Calculations with PBEsol, run in SIESTA 5.4.2, are used to find the share of Al replaced by Ga that gives LiAlO2 (P4_12_12) a mean nearest-neighbour distance of 1.8529 Å within 0.0030 Å. The runs are restricted to the settings 0, 25, 50, 75 and 100 %. Intermediate values cannot be computed.

A first run is made at 100 %. It gives 1.8758 Å. Since the first run was made at an extreme setting and returned a value that was too high, the search can continue in one direction only. The next run used 50 % and gave 1.8297 Å. A straight line through the last two runs reaches the target at about 75 %. The nearest setting available is 75 %, which gives 1.8525 Å. This agrees with the target of 1.8529 Å within the tolerance. The search stops.